Which of 8 crystals of space group C2/m had a volume per atom of 10.57 Å³, within 0.20 Å³? The volume per atom was calculated for one candidate at a time with CHGNet 0.3.0 in the chgnet package. The known mean atomic mass of the candidates is shown in the following table.

```
candidate  mean atomic mass (u)
TiSi3O8                    21.7
ZrSi3O8                    25.3
NaMnO2                     27.5
CoCuAu2                   129.1
NiAu                      127.8
HfSi3O8                    32.6
Sc4AlInN6                  33.8
Hf3VO8                     59.5
```

For crystals of space group C2/m, earlier results suggested that a higher mean atomic mass usually meant a larger volume per atom, so the search followed that lead.

1. First came Hf3VO8, and its volume per atom turned out to be 12.09 Å³.
2. Too high, and the search moved to a lower mean atomic mass, choosing HfSi3O8 (32.6 u), which gave 9.07 Å³.
3. A straight line through the last two results put the target at a mean atomic mass of about 46.0 u. Of the remaining candidates, Sc4AlInN6 came nearest, with 33.8 u, and it gave 11.18 Å³.

That was where the search stopped. Both the earlier results and the guiding rule pointed to a mean atomic mass between 32.6 u and 33.8 u, but none of the remaining candidates sat in that window. Sc4AlInN6 had come closest, at 11.18 Å³.